## Which strain along [110] under uniaxial stress gives RuO2 (rutile) the wanted mean nearest-neighbour distance

This search sought the strain along [110] under uniaxial stress giving RuO2 (rutile) a mean nearest-neighbour distance of 1.973 Å, within 0.001 Å. All runs used PBE with CP2K. Runs were possible only at 0, +0.75, +1.5 and +2.25 %.

A first calculation at 0 % returned 1.962 Å. The value so far was too low. Since stretching a crystal usually moves its atoms apart, the next run used +1.5 %, which gave 1.973 Å. That met the target of 1.973 Å within the tolerance, which closed the search.